## Finding a target ionisation energy among films with (010) faces

This part of the data set asks which of 15 films with (010) faces has an ionisation energy of 8.596 eV, within 0.200 eV. The ionisation energy is calculated for one candidate at a time with HSEsol in VASP 6.6.1. Structural relaxation was done beforehand with r2SCAN, and the values here were calculated on those structures.

For each candidate, the band gap is already known from previous calculations. These values are listed below.

| candidate | crystal structure | film | band gap (eV) |
|---|---|---|---|
| HfSnO4(010) | Pnc2 | 9.8 Å | 3.95 |
| ZnHg2Te3(010) | Imm2 | 20.6 Å | 0.95 |
| B3SbAs2(010) | Imm2 | 15.7 Å | 0.60 |
| Li2TiO3(010) | C2/c | 4.3 Å | 3.81 |
| GaIn2AsP2(010) | Cc | 18.5 Å | 1.62 |
| BaAg2SnS4(010) | I222 | 3.6 Å | 3.07 |
| InCuSeS(010) | Cc | 11.9 Å | 1.45 |
| GaIn2Sb3(010) | Imm2 | 20.3 Å | 0.74 |
| Sc5GaN6(010) | C2/m | 9.4 Å | 1.98 |
| Cu2GeS3(010) | Cc | 11.2 Å | 1.53 |
| MgV2O6(010) | C2/m | 3.5 Å | 4.11 |
| Pb5Se2S3(010) | Immm | 12.2 Å | 1.74 |
| Cd2Pb3Se5(010) | C2/m | 12.0 Å | 1.64 |
| Ga2In2SbAs3(010) | Cm | 10.6 Å | 1.18 |
| TiGeO4(010) | Cmmm | 13.0 Å | 2.83 |

Among films with (010) faces, earlier results suggest that a larger band gap mostly goes with a higher ionisation energy. The search uses this to choose the next candidate. For the first candidate, Li2TiO3(010), the calculation gives 7.130 eV. Too low, so the next choice is MgV2O6(010), whose band gap is larger (4.11 eV). The result is 8.634 eV. This crystal fits the search, and no further candidates are needed.